Here the task is to pick, out of 13 platinum-doped crystals, one whose substitution energy is 3.6 eV, within 0.2 eV. Each candidate is run separately with PBEsol in VASP 6.6.1. For each candidate, the distance to the site's neighbours is available from earlier calculations:

```
candidate,crystal structure,defect,mean distance to neighbours (Å)
NiS2,Pa-3,"Pt-doped, cell of 24 atoms",2.4103
CuRh2Se4,spinel,"Pt-doped, cell of 28 atoms",2.4992
SrPd2Ge2,I4/mmm,"Pt-doped, cell of 25 atoms",2.5035
NbCo6Mo,P-6m2,"Pt-doped, cell of 24 atoms",2.5747
Na2Cd3S4,P-43m,"Pt-doped, cell of 36 atoms",2.3956
Al4RhRu3,Im-3m,"Pt-doped, cell of 32 atoms",2.6098
LiZn3SbO6,R-3c,"Pt-doped, cell of 44 atoms",2.4104
AlCo2Ni,I4/mmm,"Pt-doped, cell of 32 atoms",2.5543
CoNiSi4,P4/mmm,"Pt-doped, cell of 24 atoms",2.4387
LaIn5Ir,P4/mmm,"Pt-doped, cell of 28 atoms",2.7903
NbCo2,cubic Laves,"Pt-doped, cell of 24 atoms",2.4423
TiFe,CsCl type,"Pt-doped, cell of 32 atoms",2.6113
FeCoNi,P3m1,"Pt-doped, cell of 27 atoms",2.5260
```

Going by earlier results for platinum-doped crystals, those with a larger distance to the site's neighbours mostly have a lower substitution energy. This guides which one to try. For Pt-doped NbCo6Mo, the first candidate, the calculation gives −0.3 eV. The value falls short, so the choice falls on Pt-doped Na2Cd3S4, which has a smaller distance to the site's neighbours of 2.3956 Å. It gives 3.6 eV. This crystal matches 3.6 eV within tolerance, which ends the search.